Calculations with SCAN in VASP are used to find the biaxial strain in the (001) plane at which the strain normal to the plane of Al4Sb3As (I-42m) comes to -2.26 %, allowing a deviation of 0.20 %. Calculations can be performed only at the following settings: -2.4, -1.2, +1.2 and +2.4 %.

At -1.2 %, the starting point, the result is 1.14 %. At this stage the result is too high. It is known that a crystal that is stretched in a plane usually gets thinner across it, and the search therefore moves to +2.4 %, where the value is -2.36 %. The result is thus close enough to the target, and the search is complete after two runs. Exactly -2.26 % would, on interpolation between the runs, correspond to a setting of about +2.30 %.